# Finding the biaxial strain in its plane at which PbO (single layer) has a given minimum direct gap

The task is to find the biaxial strain in its plane at which PbO (single layer) has a minimum direct gap of 3.0 eV. A deviation of 0.1 eV is allowed. Each run is a calculation with LDA, done in ABINIT 10.8.3. The allowed settings are -2, -1, 0, +1 and +2 %. We cannot run a calculation at any other setting.

At -1 %, the first calculation gives 2.8 eV. The value falls short of the target. A second point is needed to see the trend. At +1 % we get 2.5 eV. The last two runs define a straight line. On it, the target lies at roughly -2.3 %. The closest setting we can use is -2 %, which gives 3.0 eV. That is within the tolerance, and no further run is needed.